# Adjustment of share of Si replaced by Ta to reach a chosen mean nearest-neighbour distance for SiC (zinc blende)

At which share of Si replaced by Ta the mean nearest-neighbour distance of SiC (zinc blende) reaches 1.899 Å, within 0.010 Å, is determined below by a series of PBE calculations in VASP 6.6.1. The available runs are restricted to the settings 0, 25, 50, 75 and 100 %.

Starting at 25 %, the calculation returns 1.943 Å. This is above the target, and a single run does not show in which direction to move. A second run is therefore made at 75 %. It gives 1.990 Å.

The last change went in the wrong direction. The next run is therefore placed on the other side, at 0 %, and gives 1.896 Å. With this result the target of 1.899 Å is met within the tolerance, and the search ends. From interpolation between the runs, exactly 1.899 Å corresponds to a setting of about 1.6 %.

The runs described above are listed below in the order in which they were performed.

\begin{tabular}{lr}
\hline
share replaced (\%) & mean nearest-neighbour distance (Å) \\
\hline
25 & 1.943 \\
75 & 1.990 \\
0 & 1.896 \\
\hline
\end{tabular}